At which pressure does the lattice parameter c of Ga6In2Se5S3 (P3m1) come to 31.11 Å, to within 0.04 Å? Calculations with PBE+D3(BJ) in GPAW are used to answer this. Calculations are available only at the following settings: 0, 0.5, 1 and 1.5 GPa.

The initial setting is 0 GPa, and the corresponding result is 31.90 Å. So far the result is too high. It is known that pressure usually shortens the lattice parameters. The search therefore moves to 1 GPa, which yields 31.32 Å.

From the last two runs, a linear estimate puts the target at about 1.36 GPa. Of the settings available, 1.5 GPa lies closest, and there the result is 31.11 Å. The result is within the tolerance, so no further run is needed. In total, three runs were made.